This memo tracks a search over 10 films with (110) faces. Target ionisation energy: 6.55 eV, within 0.04 eV. Runs use HSEsol in VASP 6.6.1, one crystal at a time. Structures were not relaxed in these runs. They had been relaxed earlier with PBE.

The candidates and their band gap, as found in earlier calculations, are as follows.

```
candidate       crystal structure                    film  band gap (eV)
SnS(110)                     Pnma                   5.7 Å           1.43
AlP(110)              zinc blende                   3.9 Å           3.04
Zr2Sn3O10(110)                  –  7 Å, Zr at the surface           3.31
InSb(110)             zinc blende                  18.8 Å           0.73
CdSe(110)             zinc blende                  11.0 Å           2.00
MgO(110)                rock salt                   4.5 Å           2.59
InP(110)              zinc blende                   8.4 Å           1.90
CsKI2(110)                      –  11 Å, K at the surface           4.23
LiGaTe2(110)                I-42d                   9.1 Å           2.55
CdPdO2(110)                  Pmna                   3.5 Å           1.91
```

Earlier results for films with (110) faces show that a larger band gap mostly goes with a higher ionisation energy. This guides the choice.

The first run is on Zr2Sn3O10(110). It gives 7.10 eV. Too high. Next is a crystal with a smaller band gap: LiGaTe2(110), at 2.55 eV. It gives 6.21 eV. A straight line through the last two results puts the target at a band gap of about 2.84 eV. Of those left, AlP(110) comes nearest (3.04 eV). It gives 6.58 eV. That matches the target of 6.55 eV. This is the crystal sought.